For ScAs (rock salt), the biaxial strain in the (001) plane giving a volume per atom of 21.397 Å³ (within 0.070 Å³) is determined by a series of PET-OMat-S runs in UPET. No settings other than -2, -1, 0, +1 and +2 % were considered in the runs.

Starting at 0 %, a value of 20.696 Å³ is obtained. So far the value is too low. +1 % is tried next, since stretching a crystal usually gives it more volume. It gives 21.040 Å³. A straight line through the last two runs reaches the target at about +2.0 %. The nearest available setting, +2 %, gives 21.387 Å³. This result lies within the tolerance, so no further runs are made.